## Search for the share of P replaced by N that gives AlP (zinc blende) a target shear modulus

At which share of P replaced by N does AlP (zinc blende) have a shear modulus of 115.48 GPa? A deviation of up to 4.00 GPa is accepted. The search uses PET-OMAD-S calculations run in UPET. Runs are possible only at the following settings: 0, 25, 50, 75 and 100 %.

At 75 %, the first run gives 72.81 GPa. The value falls short of the target. One result does not fix the direction. A second run at 25 % yields 52.08 GPa. The result moved away from the target. So the search turns to 100 %, on the other side. It gives 114.88 GPa. The condition is fulfilled. No further runs are needed.